Which of the crystals of space group R-3m that contain copper reaches the wanted formation energy

Among 8 crystals of space group R-3m that contain copper, one with a formation energy of -0.3385 eV/atom (tolerance 0.0200 eV/atom) is wanted. Candidates are calculated singly with PBEsol in CP2K 2026.2. Previous calculations provide the mean nearest-neighbour distance of every candidate, as listed below.

| candidate | mean nearest-neighbour distance (Å) |
|---|---|
| CuAsTe2 | 2.81 |
| Cu4Pt | 2.54 |
| NiCu | 2.48 |
| CuSbTe2 | 2.88 |
| CuAuO2 | 1.90 |
| NbCu | 2.73 |
| Cu4Ru | 2.54 |
| Cu2H3BrO3 | 1.36 |

In earlier results for crystals of space group R-3m that contain copper, the formation energy is mostly higher where the mean nearest-neighbour distance is larger. The search relies on this within these crystals. We start with Cu4Ru. Its formation energy comes out as 0.1337 eV/atom. Too high. The next candidate, CuAuO2, has a smaller mean nearest-neighbour distance of 1.90 Å and gives -0.0259 eV/atom. That is too high, so a crystal with a smaller mean nearest-neighbour distance comes next: Cu2H3BrO3, with a mean nearest-neighbour distance of 1.36 Å. It gives -0.7693 eV/atom. The search ends here without a match. The results so far and the search rule put the wanted crystal at a mean nearest-neighbour distance between 1.36 Å and 1.90 Å, but none of the untried candidates falls in that range. The closest result was that of CuAuO2, at -0.0259 eV/atom.